## Searching over the share of Si replaced by Bi to reach a target density of states near the Fermi level for Ti2NiPtSi4 (Pm)

Our goal was a density of states near the Fermi level of 0.525 states/eV per atom, within 0.010 states/eV per atom, for Ti2NiPtSi4 (Pm). The question was which share of Si replaced by Bi gave this, and we found out by calculation with PBE in SIESTA 5.4.2. We restricted ourselves to 0, 6.25, 12.5 and 25 %, because no calculations could be carried out at any other setting.

At 12.5 %, the first calculation gave 0.630 states/eV per atom. Too high. One run did not tell us the direction, so we made a second one at 6.25 % and got 0.526 states/eV per atom. Since this was close enough to the target of 0.525 states/eV per atom, no further runs were needed.